We want to find the biaxial strain in the (111) plane at which the band gap of KTaO3 (cubic perovskite) reaches 2.46 eV, within 0.01 eV. To answer this, we run calculations with r2SCAN in VASP 6.6.1. For this question, the available settings are 0, +0.8, +1.6 and +2.4 %, and we cannot compute any values in between.

We begin with a run at 0 %, which gives 2.58 eV. I start at one end of the range, and the result is too high. This leaves settings on one side only. With +1.6 %, the value becomes 2.45 eV. This lies within the tolerance of the target, so the search ends after two runs. If we interpolate between the runs, we find that exactly 2.46 eV lies at about +1.477 %.